Using VASP 6.6.1 at the PBE level, we searched for the biaxial strain in the (001) plane giving AuSn2 (Pbca) a volume per atom of 25.844 Å³, within 0.030 Å³. Only -1.5, -0.75, 0, +0.75 and +1.5 % can be used as settings for the runs.

The run at 0 % comes out at 25.509 Å³.

At this stage the value is too low. Given that stretching a crystal usually gives it more volume, the next setting is +1.5 %, at 25.858 Å³.

That meets the tolerance, and the search finishes after two runs.

Between the runs, an exact 25.844 Å³ corresponds to roughly +1.440 %.